Question: at which share of Cd replaced by Mn does the density of CdTe (zinc blende) reach 5.639 g/cm³, within 0.050 g/cm³? Answered with HSE06 calculations in the unnamed code. Calculations can be done at 0, 25, 50, 75 and 100 % only.

Run 1 at 50 % yields 5.157 g/cm³.

The value is below the target, and the direction is not yet known. Second run at 75 % gives 4.880 g/cm³.

On a straight line through the last two runs, the target falls at about 6 %. The run at 0 %, closest to that, gives 5.639 g/cm³.

This is within the tolerance, so the search ends.